# Determination of the pressure at which ScPb2BiO6 (P4/mmm) attains a prescribed density

The task is to find the pressure at which the density of ScPb2BiO6 (P4/mmm) reaches 8.80 g/cm³, within 0.02 g/cm³. This is answered by calculations with PBE in VASP. Runs are possible at 0, 1.5, 3 and 6 GPa, and at no intermediate or other setting.

The initial calculation at 1.5 GPa yields 8.71 g/cm³. The current value is too low. It is known that pressure raises the density, so the search continues with 6 GPa, which yields 9.00 g/cm³. The straight line through the two most recent results meets the target at roughly 2.9 GPa. At 3 GPa, the nearest setting available, the result is 8.81 g/cm³. At 3 GPa, the value of 8.81 g/cm³ meets the target of 8.80 g/cm³, and the search is complete after three runs.

All of the runs discussed above appear in the following table, in chronological order.

<table>
<tr><th>pressure (GPa)</th><th>density (g/cm³)</th></tr>
<tr><td>1.5</td><td>8.71</td></tr>
<tr><td>6</td><td>9.00</td></tr>
<tr><td>3</td><td>8.81</td></tr>
</table>